**Screening crystals of four elements by maximum zone-centre phonon frequency without LO shift**

Among 11 crystals of four elements, which one has a maximum zone-centre phonon frequency without LO shift of 160.9 cm⁻¹, to within 30.0 cm⁻¹? Each candidate is calculated in turn with PBEsol, using the unnamed code. Earlier calculations have already provided the bulk modulus for all the candidates, which are listed here.

\begin{tabular}{lr}
\hline
candidate & bulk modulus (GPa) \\
\hline
ZnTlAsSe (R3m) & 52.1 \\
SrY2CoO5 (Immm) & 145.9 \\
RbSr2AsBr2 (P-6m2) & 25.1 \\
ZnCd5SeS5 (P31m) & 61.6 \\
ZrTaMoSi6 (P2) & 182.0 \\
HgPbSeS (P4/mmm) & 61.5 \\
CaMgBiF (P4/nmm) & 45.6 \\
HfTi2C2N (P-3m1) & 267.3 \\
ZrPtRuSi2 (I-4m2) & 208.7 \\
Sc2TaNbO8 (P2) & 179.5 \\
Sr6SiSN2 (P4/mmm) & 49.5 \\
\hline
\end{tabular}

Among crystals of four elements, a higher bulk modulus has mostly gone with a higher maximum zone-centre phonon frequency without LO shift in earlier results. This helps us decide which candidate to try.

The search begins with HfTi2C2N, for which the result is 671.6 cm⁻¹.

Since the value is too high, we try ZnCd5SeS5, whose bulk modulus is lower at 61.6 GPa. The result is 298.9 cm⁻¹.

This is too high, so the next candidate should have a lower bulk modulus: RbSr2AsBr2, with 25.1 GPa. It gives 179.6 cm⁻¹.

This crystal meets the requirement, so no further candidates need to be checked.